Using VASP with PBEsol, we look for the biaxial strain in the (001) plane at which the volume per atom of NiW (P4/mmm) comes to 13.051 Å³, to within 0.020 Å³. At settings other than -1.6, -0.8, 0, +0.8 and +1.6 %, no runs can be done.

A first calculation at 0 % returns 12.967 Å³.
Next is +0.8 %, chosen because stretching a crystal usually gives it more volume and the value so far is too low. It gives 13.059 Å³.
The target of 13.051 Å³ is met within the tolerance, and the search is complete after two runs.